### Searching crystals that contain aluminium for a given elastic constant C12

We look among 11 crystals that contain aluminium for one whose elastic constant C12 is 159.0 GPa, to within 7.0 GPa. Each candidate is calculated separately with PBEsol in ABINIT 10.8.3.

From earlier calculations, the formation energy of each candidate is already known:

| candidate | structure | formation energy (eV/atom) |
|---|---|---|
| AlRh | CsCl type | −1.095 |
| AlAs | zinc blende | −0.439 |
| AlCo | CsCl type | −0.614 |
| AlRu | CsCl type | −0.638 |
| AlInO3 | R-3c | −2.289 |
| AlGa2P2N | I-4m2 | −0.341 |
| AlIr | CsCl type | −0.923 |
| AlP | zinc blende | −0.579 |
| Li2TiAl | Heusler | 0.088 |
| AlGaHgS4 | I-4 | −0.717 |
| Al2BAs2P | P3m1 | −0.173 |

Among crystals that contain aluminium, a higher formation energy has mostly gone with a lower elastic constant C12 in earlier results, so the search uses that. Starting with Al2BAs2P, we get an elastic constant C12 of 47.9 GPa. Below target. Next is AlRh, with a lower formation energy of −1.095 eV/atom. Result: 161.6 GPa. This crystal meets the condition, and the search ends here.